The goal is an ionisation energy of 5.78 eV for AlP (zinc blende), within 0.02 eV. We change the thickness of a film with (110) faces and calculate the ionisation energy with PBE, using the unnamed code. The available settings are 3.9, 7.7, 11.6 and 15.5 Å. No other values can be used.

We start at 11.6 Å. The result is 5.73 eV.

This is too low. One run does not show which way to go. So we make a second run at 3.9 Å. It gives 6.05 eV.

The results at 3.9 Å and 11.6 Å bracket the target. Next we run at 7.7 Å, between the two. It gives 5.78 eV.

This is within the tolerance, so the search ends.

The table below lists all runs in the order in which they were made.

| thickness (Å) | ionisation energy (eV) |
|---|---|
| 11.6 | 5.73 |
| 3.9 | 6.05 |
| 7.7 | 5.78 |